At what share of As replaced by P is the mean nearest-neighbour distance of Al2SbAs (R3m) equal to 2.4964 Å, within 0.0040 Å? We settle this with SevenNet-l3i5 calculations in SevenNet. Keep in mind that the runs are limited to 0, 33.3, 66.7 and 100 %.

We start at 66.7 % and get 2.4851 Å. The value is too low, and one run alone does not show the direction, so we add a run at 33.3 %. Result: 2.5030 Å. The target of 2.4964 Å lies between the results for 33.3 % and 66.7 %, but neither is within the tolerance. The closest is 33.3 %, with 2.5030 Å. A straight line between the two results would reach the target at about 46 %.